# Searching crystals of space group I-4 for a target elastic constant C11

We look among 11 crystals of space group I-4 for an elastic constant C11 of 65.89 GPa within 9.00 GPa, calculating one candidate after another with PBE in Quantum ESPRESSO 7.5.

Formation energy for each candidate, from earlier calculations:

| candidate | formation energy (eV/atom) |
|---|---|
| SiGe5N8 | −0.137 |
| AlInCdTe4 | −0.425 |
| SiGeS4 | −0.483 |
| CsLiTeO4 | −1.395 |
| Mg2SiSnN4 | −0.716 |
| VPO4 | −2.169 |
| Si9Pb | 0.115 |
| Si5GeC4 | 0.030 |
| Si9Sn | 0.045 |
| BeCdSi2P4 | −0.264 |
| LiCdPO4 | −2.025 |

For crystals of space group I-4, earlier results link a higher formation energy mostly to a higher elastic constant C11. The next candidate is picked accordingly.

1. Start with Si5GeC4: 323.25 GPa.
2. Too high, hence VPO4, with formation energy −2.169 eV/atom, which is lower. It gives 37.65 GPa.
3. A linear estimate places the target near a formation energy of −1.952 eV/atom. Of the remaining candidates, LiCdPO4 (−2.025 eV/atom) is closest and yields 83.21 GPa.

Result: none found. The results so far and the search rule place the wanted formation energy between −2.169 eV/atom and −2.025 eV/atom, but no untried candidate lies in that range. Closest: LiCdPO4, with 83.21 GPa.